At which pressure does InAs (zinc blende) have a volume per atom of 26.963 Å³, to within 0.090 Å³? We address this with LDA calculations in CP2K 2026.2. Only the settings 0, 1.5, 3 and 4.5 GPa were available for the runs.

The first run, at 0 GPa, gives 27.646 Å³.

The value obtained so far is too high. Since pressure lowers the volume per atom, the search moves to 1.5 GPa. This run gives 26.995 Å³. The result is within the tolerance. No further runs are needed.